Among 10 crystals that contain barium, we seek a shear modulus of 77.1 GPa, within 2.0 GPa. Each trial is one MACE-MPA-0 calculation in MACE 0.3.16.

Below, mean nearest-neighbour distance for each candidate, taken from earlier calculations.

```
candidate    structure  mean nearest-neighbour distance (Å)
Ba2ScNbO6        Fm-3m                                 2.22
BaCuGe3           Fmm2                                 2.74
BaCaSn2O6       P4/mmm                                 2.22
Ba2SiGe           Amm2                                 3.01
Ba2TaRuO6        Fm-3m                                 2.20
Ba3HfNb2O9      P4/mmm                                 2.25
Ba3Zr2TaO9      P4/mmm                                 2.26
Ba2NbBiO6        Fm-3m                                 2.27
BaTiAl2O6       P2_1/m                                 1.87
BaSrCa2Sb2O       I4mm                                 2.84
```

Earlier results for crystals that contain barium show that a larger mean nearest-neighbour distance mostly goes with a lower shear modulus. This guides the choice. We start with BaSrCa2Sb2O: 27.6 GPa. To bring the value up, we choose a smaller mean nearest-neighbour distance. Ba2ScNbO6 has 2.22 Å and gives 86.1 GPa. A linear estimate places the target at about 2.32 Å in mean nearest-neighbour distance. Of the remaining crystals, Ba2NbBiO6 (2.27 Å) is nearest. Result: 43.8 GPa. Too low, so the next pick has a smaller mean nearest-neighbour distance: Ba3HfNb2O9, 2.25 Å, giving 78.3 GPa. This is the one looked for. It agrees with 77.1 GPa within the tolerance.